The aim is to find the biaxial strain in the (001) plane that brings the strain normal to the plane of BeTe (zinc blende) to -0.593 % within 0.100 %, using LAK calculations performed in VASP. The available runs are restricted to the settings -1.6, -0.8, +0.8 and +1.6 %.

The initial run is made at -0.8 % and gives 0.543 %. As the current value is too high and a crystal that is stretched in a plane usually gets thinner across it, the search moves to +0.8 %. The result there is -0.564 %. With this result the target of -0.593 % is met within the tolerance, and the search ends.